The question is which strain along [110] under uniaxial stress brings the minimum direct gap of AlP (zinc blende) to 3.086 eV, within 0.010 eV. It is answered by PBEsol calculations carried out with Quantum ESPRESSO 7.5. Runs are available at -4.5, -3, -1.5 and 0 % and at no intermediate or further settings.

The run at -4.5 % is the first and gives 2.846 eV. With the first run at the edge of the range giving too low a value, the search could only move in one direction. -3 % was therefore used next and gave 2.986 eV.

From the last two runs, a linear estimate gives roughly -1.9 %. The next run is therefore at -1.5 %, the nearest possible setting, and gives 3.082 eV. This is within the tolerance, so the search ends after three runs.